This search goes through 10 lead-doped crystals, calculating one maximum gap near the Fermi level at a time with r2SCAN+rVV10 in VASP, until one comes within 0.1 eV of 2.2 eV.

We start from the change in volume per atom of each candidate, which earlier calculations have already provided:

| candidate | crystal structure | defect | change in volume (%) |
|---|---|---|---|
| GeBiSbS4 | R3m | Pb-doped, cell of 28 atoms | 0.0 |
| CsCuO | Cmcm | Pb-doped, cell of 36 atoms | 2.7 |
| GeBi4Te7 | P-3m1 | Pb-doped, cell of 36 atoms | −0.6 |
| GeBi4Se7 | P-3m1 | Pb-doped, cell of 36 atoms | −0.9 |
| HfSe2 | CdI2 type | Pb-doped, cell of 27 atoms | 0.3 |
| Al3GaO6 | R3 | Pb-doped, cell of 40 atoms | 4.8 |
| HgSe | P3_221 | Pb-doped, cell of 24 atoms | 0.5 |
| Li3Sb | P6_3/mmc | Pb-doped, cell of 24 atoms | 3.6 |
| GeSb4Te7 | P-3m1 | Pb-doped, cell of 48 atoms | −0.6 |
| GeBiSbSe4 | R3m | Pb-doped, cell of 28 atoms | −0.8 |

The choice of candidate is guided by earlier results for lead-doped crystals, in which a larger change in volume per atom mostly came with a larger maximum gap near the Fermi level. First, we calculate Pb-doped HfSe2. The result is 0.7 eV. The value lies below the target. We therefore choose a crystal with a larger change in volume per atom, namely Pb-doped Al3GaO6 (4.8 %), which gives 2.3 eV. The search ends here, as this crystal matches what we were looking for.